# Ag (fcc): finding the share of Ag replaced by Li that gives the wanted lattice parameter a

The task: find the share of Ag replaced by Li at which Ag (fcc) has a lattice parameter a of 4.209 Å, within 0.002 Å. We use GFN1-xTB in tblite 0.8.0 for each run. Only a fixed set of settings can be run: 0, 3.7, 6.25 and 12.5 %.

The first run, at 3.7 %, gives 4.217 Å.

The result is too high. To see which way to go, we need a second run. At 12.5 % we get 4.191 Å.

From the last two runs, a linear estimate puts the target at about 6.4 %. We take 6.25 %, the closest available. It gives 4.208 Å.

This is close enough to the target of 4.209 Å, and we stop after three runs.